One candidate at a time, r2SCAN calculations in the unnamed code give the formation energy of 14 crystals that contain tin, until one reaches -2.4535 eV/atom within 0.1000 eV/atom. The table lists the volume per atom of the candidates, taken from earlier calculations.

| candidate | structure | volume per atom (Å³) |
|---|---|---|
| Si3Ge6SnPb2 | P31m | 25.77 |
| Cd3Ni2Ag2Sn3 | Pm | 19.80 |
| Zr2GeSnO8 | I-42m | 10.92 |
| BaSrTiSnO6 | Pmm2 | 13.14 |
| Sn4Te3S5 | R3m | 27.86 |
| Ni2CuSn | Amm2 | 12.95 |
| GeSn2Te2Se2 | C2/m | 28.34 |
| CdHgSn2S4 | P3m1 | 26.77 |
| ThSn2O6 | P-31m | 13.91 |
| NiRuSiSn | Pmn2_1 | 15.58 |
| Ag5PdSn2 | Pmm2 | 18.25 |
| Cu2Au4Pd3Sn3 | P3m1 | 19.49 |
| Si3SnO8 | Immm | 8.85 |
| CaSnO3 | R-3 | 13.37 |

The choice is guided by earlier results for crystals that contain tin: where the volume per atom is larger, the formation energy is mostly higher as well. The search begins with BaSrTiSnO6, at -2.9430 eV/atom. Since the value falls short of the target, NiRuSiSn follows, with a larger volume per atom (15.58 Å³) and a result of -0.3289 eV/atom. Linear estimation from the last two results suggests a volume per atom near 13.60 Å³. Among the remaining crystals, CaSnO3 with 13.37 Å³ is closest and gives -2.4876 eV/atom. This crystal satisfies the target within tolerance and is the one sought.